Runs with r2SCAN in VASP were made to find the thickness of a film with (010) faces at which NiPt3Si4 (P2_1/m) had a surface energy of 1.649 J/m², within 0.004 J/m². Runs were possible only at the following settings: 3.5, 5.3, 7.1 and 8.8 Å.

The first run, at 3.5 Å, gave 1.306 J/m². The first run sat at one end of the range of settings and fell short of the target. With settings left on one side only, 5.3 Å was chosen next. It gave 1.629 J/m². The change was in the right direction but too small. A run further on, at 7.1 Å, gave 1.637 J/m². The last step had gone the right way but not far enough, so the next run was made at 8.8 Å, further on. It gave 1.648 J/m². This value was accepted as within the tolerance, which ended the search.